CaS (rock salt): setting the maximum zone-centre phonon frequency without LO shift by adjusting the pressure

The question was at which pressure the maximum zone-centre phonon frequency without LO shift of CaS (rock salt) reaches 227.6 cm⁻¹, to within 0.6 cm⁻¹. I've tried to answer it with PBE calculations in ABINIT. The set-up only allows runs at 0, 0.5, 1 and 1.5 GPa, so I can't check any intermediate values.

To begin with I did a run at 1 GPa and got 223.2 cm⁻¹. This falls short of the target. With only one point it is unclear in which direction to move, so the next run was at 0 GPa, which gave 214.7 cm⁻¹. Going by a straight line through the two most recent runs, the target should lie near 1.52 GPa. I used the nearest available setting, 1.5 GPa, which gave 227.3 cm⁻¹. That falls within the tolerance, so no further runs were needed.